The density of Co3Ni3Pt2 (P-4m2) as a function of biaxial strain in the (001) plane

At which biaxial strain in the (001) plane does Co3Ni3Pt2 (P-4m2) have a density of 12.809 g/cm³, within 0.010 g/cm³? Calculations with CHGNet 0.3.0 in the chgnet package provide the answer. We cannot choose the setting freely, because runs are possible only at -2, -1, 0, +1 and +2 %.

At 0 %, the starting point, the result is 12.696 g/cm³. As stretching a crystal usually lowers its density, and the present value is too low, the search moves towards −1 %. With this setting we obtain 12.751 g/cm³. A straight line through the last two runs reaches the target at about −2.1 %. The nearest setting available is −2 %, which gives 12.814 g/cm³. The result therefore meets the target of 12.809 g/cm³ within the tolerance, and we end the search.

For reference, the runs described in this section are gathered below, listed in the order in which they were performed.

| strain (%) | density (g/cm³) |
|---|---|
| 0 | 12.696 |
| −1 | 12.751 |
| −2 | 12.814 |